Target: a density of 12.144 g/cm³ for WMoN2 (P3m1), within 0.030 g/cm³. I vary the biaxial strain in the (0001) plane and calculate with r2SCAN, using VASP. Only 0, +1, +2 and +3 % can be computed, so I stay with those.

I begin with 0 % and get 12.643 g/cm³. So far the result is too high. I know that stretching a crystal usually lowers its density. That points to +1 %, and there I got 12.464 g/cm³. A straight line through the last two runs reaches the target at about +2.8 %. The nearest setting available is +3 %, which gives 12.133 g/cm³. This is close enough to 12.144 g/cm³. The search ends after three runs.